In this part I wanted to find out which of 9 crystals that contain boron has a Young's modulus of 493.5 GPa, within 10.0 GPa. I calculated the Young's modulus for one candidate at a time with PET-MAD-S 1.6 in UPET.

For each candidate, the formation energy is known from earlier calculations, as shown in the following table.

```
candidate          formation energy (eV/atom)
Ga2B3N5 (Cm)                            -0.81
InBAsP (Pmm2)                            0.02
GaWB (Cmcm)                             -0.17
Al2B4P5N (Cm)                           -0.45
ZnCuPd2Ir4B4 (P1)                       -0.34
In2BSb2As (Imm2)                         0.10
B5SbAsP3 (R3m)                          -0.16
MgTiB4 (Immm)                           -0.62
NbVB4 (Immm)                            -0.75
```

For crystals that contain boron, earlier results suggest that the Young's modulus is mostly lower when the formation energy is higher. I used this rule to pick candidates.

My first calculation was for GaWB, with a result of 365.5 GPa.

The value was too low. I therefore picked Al2B4P5N, with a lower formation energy of -0.45 eV/atom, and got 273.3 GPa.

The result for Al2B4P5N moved away from the target, against the rule of thumb, so the formation energy is clearly not all that matters. I continued the search anyway. Because the result was too low, I looked for a lower formation energy and chose Ga2B3N5 at -0.81 eV/atom. I got 495.1 GPa.

This crystal is the one I was looking for, so the search ended there.